**Reaching a target volume per atom in SiC (zinc blende) by varying the strain along [001] under uniaxial stress**

We want the strain along [001] under uniaxial stress at which SiC (zinc blende) has a volume per atom of 10.018 Å³. A deviation of up to 0.010 Å³ is acceptable. The calculations use LDA in CP2K. Only the settings -2.4, -1.2, 0, +1.2 and +2.4 % are open to us.

The starting point is +1.2 %. There the value is 10.136 Å³.

So far the value is too high. We know that stretching a crystal usually gives it more volume. The search therefore moves to -1.2 %. The result is 10.015 Å³. The target was 10.018 Å³. This result lies within the tolerance, so we stop after two runs.